**Target mean nearest-neighbour distance for SiGe (P-3m1) through adjustment of the strain along [0001] under uniaxial stress**

Using rSCAN in VASP 6.6.1, we look for the strain along [0001] under uniaxial stress at which the mean nearest-neighbour distance of SiGe (P-3m1) equals 2.409 Å to within 0.001 Å. Only the settings 0, +1.2, +2.4 and +3.6 % can be computed, and the search is restricted to these values.

A first run at +3.6 % yields 2.412 Å. The result so far is too high, and stretching a crystal usually moves its atoms apart. On that basis the search continues with +2.4 %, which returns 2.409 Å. This is within the tolerance, so the search ends here.